Calculations with vdW-DF-cx in SIESTA were used to find the pressure at which the volume per atom of Mg2AsBr (R3m) came to 23.52 Å³, to within 0.30 Å³. Runs were available for 0, 2, 4, 6 and 8 GPa, and only for these.

The search began at 0 GPa, which gave 29.38 Å³. The value so far was too high. Because pressure lowers the volume per atom, the next run used 2 GPa, which gave 27.36 Å³. The straight line through the last two points crossed the target at about 5.8 GPa. At 6 GPa, the nearest setting, the result was 24.57 Å³. A straight line through the last two runs reached the target at about 7.5 GPa. The nearest available setting was 8 GPa, which gave 23.36 Å³. This was within the tolerance, and the search ended after four runs.